# Searching crystals that contain cobalt for a target Fermi velocity

The target is a Fermi velocity of 4.0 ×10⁵ m/s with a tolerance of 0.1 ×10⁵ m/s, among 12 crystals that contain cobalt. Calculations use PBEsol in FLEUR MaX-R8.1, one candidate at a time. The crystal structures had been relaxed with LDA before these calculations.

The mean atomic mass of each candidate is already known:

| candidate | structure | mean atomic mass (u) |
|---|---|---|
| CoSi2 | fluorite | 38.37 |
| TiCo2Bi | Heusler | 93.68 |
| TiMnCo2 | Heusler | 55.17 |
| CoNiCuPt | Pmmm | 94.06 |
| Fe2CoNi | P4/mmm | 57.33 |
| TiFeCoRe | P4mm | 87.21 |
| FeCo | CsCl type | 57.39 |
| CoNiSiSn | P4mm | 66.11 |
| CoNiSiGe | P4mm | 54.59 |
| Fe2CoNi | Pmmm | 57.33 |
| CoMo2 | fluorite | 83.61 |
| CoPd | R-3m | 82.68 |

Among crystals that contain cobalt, a higher mean atomic mass has mostly gone with a lower Fermi velocity in earlier results, and the search uses this.

1. TiFeCoRe is calculated first and gives 1.9 ×10⁵ m/s.
2. The value is too low. Moving to a lower mean atomic mass, we take Fe2CoNi (P4/mmm), whose mean atomic mass is 57.33 u, and obtain 2.4 ×10⁵ m/s.
3. Since the value falls short of the target, we pick CoSi2, with a lower mean atomic mass of 38.37 u. Its result is 7.7 ×10⁵ m/s.
4. Drawing a straight line through the last two points gives a mean atomic mass of about 51.61 u for the target. CoNiSiGe, with 54.59 u, is the nearest remaining candidate and gives 3.5 ×10⁵ m/s.

No untried candidate has a mean atomic mass between 38.37 u and 54.59 u, which is where the results and the search rule place the wanted crystal. The search therefore stops here. Of all results, the one for CoNiSiGe came closest, with 3.5 ×10⁵ m/s.